# Finding the biaxial strain in the (001) plane that gives NiGe (Pnma) a chosen density

For NiGe (Pnma), we searched for the biaxial strain in the (001) plane at which the density equals 7.900 g/cm³ to within 0.009 g/cm³, using PBE as implemented in GPAW 26.7.0. Only the settings -0.75, 0, +0.75 and +1.5 % are accessible in these calculations.

We started at 0 %, which gives 7.963 g/cm³.

Our value is too high. We know that stretching a crystal usually lowers its density, so the next setting to try is +0.75 %, and it yields 7.903 g/cm³.

This is within the tolerance, so the search is complete.